Search over pressure for a wanted lattice parameter c of LiScF4 (R-3m)

Sought: the pressure at which LiScF4 (R-3m) has a lattice parameter c of 16.9819 Å, within 0.0400 Å. Calculations with BLYP in VASP. Of all settings, only 0, 1.5, 3 and 6 GPa can be used for runs.

At 0 GPa: 17.3393 Å. It is known that pressure usually shortens the lattice parameters. With the value too high, this favours 1.5 GPa, which gives 17.0863 Å.

Moving further the same way, to 6 GPa, gives 16.4929 Å. Since the target falls between the runs at 1.5 GPa and 6 GPa, 3 GPa is next. It gives 16.8675 Å. The target 16.9819 Å lies between the results for 1.5 GPa and 3 GPa, yet both miss the tolerance. The nearest is 1.5 GPa, at 17.0863 Å. Interpolating linearly gives roughly 2.2 GPa.